Here we go through 13 crystals that contain tantalum, calculating the formation energy of one at a time with r2SCAN in the unnamed plane-wave code, until one reaches -0.4922 eV/atom within 0.0700 eV/atom. The table below lists the mean nearest-neighbour distance of each candidate, taken from earlier calculations.

| candidate | structure | mean nearest-neighbour distance (Å) |
|---|---|---|
| TiTa3 | Cmmm | 2.84 |
| Ta8Co | I4/mmm | 2.78 |
| HfTaC2 | P-3m1 | 2.30 |
| TaNb3O10 | Pm | 1.85 |
| Ta2WMoN4 | Pmm2 | 2.20 |
| Ta2Al3Co | R-3m | 2.59 |
| Ta6Si2Ge | P-62m | 2.63 |
| TiTaN2 | P4/mmm | 2.15 |
| TaFeRu2 | Heusler | 2.66 |
| TiTaNb2 | Heusler | 2.85 |
| TiTaAlMo | P4mm | 2.75 |
| TaAsP4O10 | Pc | 1.64 |
| Hf3TaN4 | P4/mmm | 2.22 |

The choice is guided by a trend seen in earlier results for crystals that contain tantalum: a larger mean nearest-neighbour distance mostly means a higher formation energy. The first candidate is TaAsP4O10, and its formation energy comes out as -1.7667 eV/atom. The result is below the target. Next is Ta2WMoN4, with a larger mean nearest-neighbour distance of 2.20 Å, which gives -0.8017 eV/atom. A straight line through the last two results puts the target at a mean nearest-neighbour distance of about 2.38 Å. Of the crystals left, HfTaC2 comes nearest, at 2.30 Å, and gives -0.5160 eV/atom. So this is the crystal that matches the target of -0.4922 eV/atom, and the search ends.